A crystal with a target density of states near the Fermi level from a set of crystals of space group Amm2

We screen 9 crystals of space group Amm2 for a density of states near the Fermi level of 0.38 states/eV per atom, within 0.03 states/eV per atom, calculating one candidate after another with AM05 in VASP 6.6.1. The underlying structures come from a prior relaxation with PBEsol.

The table lists the known mean atomic mass of every candidate.

| candidate | mean atomic mass (u) |
|---|---|
| ScTiPt2 | 120.7 |
| TiVSi4 | 35.2 |
| TaNbB2 | 73.9 |
| LaNbCoAu | 121.9 |
| Si7C | 26.1 |
| ScNbPt2 | 132.0 |
| ZrTiSi4 | 41.9 |
| TiTaSi4 | 56.9 |
| CoRh | 80.9 |

Earlier results for crystals of space group Amm2 show that those with a higher mean atomic mass mostly have a higher density of states near the Fermi level, which guides the choice.

The density of states near the Fermi level of Si7C, the first candidate, comes out as 0.10 states/eV per atom. Too low, so we move to a higher mean atomic mass: TiTaSi4, with 56.9 u, gives 0.44 states/eV per atom. By a straight line through the two latest results, the target lies near a mean atomic mass of 51.5 u. ZrTiSi4, at 41.9 u, is nearest and gives 0.23 states/eV per atom. Of the values computed in three runs, the one for TiTaSi4 (0.44 states/eV per atom) came closest. By those results and the search rule, the wanted crystal should have a mean atomic mass between 41.9 u and 56.9 u. No untried candidate falls there, so the search ends without a result.